My aim in this section is to find the strain along [110] under uniaxial stress at which SnO2 (Fd-3m) attains a volume per atom of 15.40 Å³, to within 0.02 Å³. The calculations were done with SevenNet-0, using SevenNet. The available data are limited to the settings -3.6, -2.4, -1.2 and 0 %.

The first run, at 0 %, gives 15.44 Å³.

The search has so far produced a value that is too high. As stretching a crystal usually gives it more volume, the setting to try next is -2.4 %. Its result is 15.26 Å³.

Because -2.4 % and 0 % give results on opposite sides of the target, I next ran at -1.2 %, which lies between them, and found 15.35 Å³.

Between -1.2 % and 0 %, which are adjacent among the available settings, the result passes through 15.40 Å³, but neither setting gives a value within the tolerance. I therefore report 0 % as the closest, with 15.44 Å³. Linear interpolation places the target at about -0.5 %.